To find which of 10 crystals of space group Pm that contain tin reaches a minimum direct gap of 0.25 eV (within 0.02 eV), candidates were run one by one with PBE in VASP.

Earlier calculations give the volume per atom for every candidate, as listed below.

```
candidate    volume per atom (Å³)
Ge3Sn3N8                    14.84
ZnCdSn2O4                   16.86
MgScGaSnN4                  13.77
HfSn2N4                     16.66
Si7Sn                       22.06
Si5Ge6Sn                    23.09
Ge2SnN4                     13.99
SiGe2Sn3N8                  14.20
SiGe3SnPbN8                 13.70
SiGeSn4N8                   15.18
```

For crystals of space group Pm that contain tin, earlier results link a larger volume per atom to a smaller minimum direct gap in most cases. The choice of candidates follows that trend.

A first calculation for Ge2SnN4 returns 0.86 eV.

Too high. Moving to a larger volume per atom, the next candidate is Si7Sn (22.06 Å³), which gives 0.24 eV.

Target of 0.25 eV met. This crystal is the one the search was after.